Searching crystals that contain tantalum for a target density of states near the Fermi level

Among 11 crystals that contain tantalum, one with a density of states near the Fermi level of 0.435 states/eV per atom, within 0.008 states/eV per atom, is sought. Candidates are calculated one at a time with rev-vdW-DF2 in VASP. Earlier calculations supply the mean nearest-neighbour distance for all candidates, which are listed here.

| candidate | mean nearest-neighbour distance (Å) |
|---|---|
| TaPt2Se6 (C2/m) | 2.55 |
| HfTaNbSe6 (P3m1) | 2.63 |
| TaMoTe2SeS (P3m1) | 2.60 |
| HfTi2TaSi4 (Pmmm) | 2.61 |
| TaW2Se4S2 (P3m1) | 2.52 |
| TaMoTe3S (P3m1) | 2.66 |
| Ta2Si3GeC4 (P3m1) | 2.00 |
| TaPtSe4 (P-3m1) | 2.57 |
| TaPt2Se6 (P-3m1) | 2.56 |
| TaS2 (R-3m) | 2.47 |
| Ta3VC4 (Pm-3m) | 2.20 |

Earlier results for crystals that contain tantalum show that those with a larger mean nearest-neighbour distance mostly have a higher density of states near the Fermi level, and this guides the choice.

The search starts with HfTi2TaSi4, which gives 0.571 states/eV per atom. That is too high, so a crystal with a smaller mean nearest-neighbour distance comes next: Ta3VC4, with 2.20 Å. It gives 0.439 states/eV per atom. This crystal is the one that was looked for, so the search ends here.